The biaxial strain in the (10-10) plane is varied until the minimum direct gap of BN (wurtzite) lies within 0.001 eV of 9.888 eV. The minimum direct gap is obtained with HSE06 in VASP. The structures were not relaxed with the method used here but with PBE. Only the settings -1, 0, +1 and +2 % are available for calculation.

Run 1 is at +1 % and gives 9.797 eV.

The value is too low. The direction is not yet known, so a further run is made at 0 %. It yields 9.888 eV.

The deviation from 9.888 eV is within the tolerance. In total, the search took two runs.